Which of these 11 films that contain palladium has a maximum atomic spin moment of 3.0 μB, give or take 0.1 μB? We work through them one by one with PBEsol runs in GPAW 26.7.0. The table below gives the density of states near the Fermi level of each candidate, taken from earlier calculations.

| candidate | crystal structure | film | DOS within 0.2 eV of the Fermi level (states/eV per atom) |
|---|---|---|---|
| Ni4Pd(001) | C2/m | 10.6 Å | 1.709 |
| Co4CuPd(110) | – | 7 Å, Cu at the surface | 0.925 |
| PdPt3Ru(100) | – | 8 Å, Ru at the surface | 1.554 |
| Ni2Pd3(111) | – | 11 Å, Ni at the surface | 1.871 |
| CoPdSn2(10-10) | P-3m1 | 3.4 Å | 1.191 |
| MnCoNiPd(110) | Pmm2 | 6.4 Å | 0.959 |
| Ni3Pd(110) | Pmmm | 4.1 Å | 1.886 |
| FeNi2Pd2Pt(100) | C2 | 4.3 Å | 1.154 |
| MnPdGe(10-10) | P-62m | 16.3 Å | 0.418 |
| NiPdPt3(100) | – | 8 Å, Ni at the surface | 1.753 |
| Fe2PdPt(110) | Pmmm | 8.7 Å | 0.898 |

In earlier results for films that contain palladium, those with a higher density of states near the Fermi level mostly showed a smaller maximum atomic spin moment. So we lean on the density of states near the Fermi level when choosing.

We started with CoPdSn2(10-10). Its maximum atomic spin moment comes out at 1.0 μB.

Too low, so we chose MnPdGe(10-10), with a lower density of states near the Fermi level of 0.418 states/eV per atom. It gives 3.4 μB.

Since the value exceeds the target, the next candidate is Fe2PdPt(110), whose density of states near the Fermi level is higher at 0.898 states/eV per atom. Its result is 3.0 μB.

That settles it: this is the crystal we were looking for.